The question here is which biaxial strain in the (11-20) plane gives La5YO9 (P3m1) an in-plane stress of 0.9 GPa, within 0.2 GPa. I calculated it with MACE-MPA-0 in MACE. I have -1.5, -0.75, +0.75 and +1.5 % to choose from when setting up runs, and nothing in between.

The first run, at -0.75 %, gives -1.0 GPa.

The result so far is too low. Since more stretching needs more tensile stress, I moved to +1.5 %, which gives 1.8 GPa.

Drawing a straight line through the last two results puts the target near +0.78 %. So next is +0.75 %, giving 0.9 GPa.

That is within the tolerance, so the search ends here.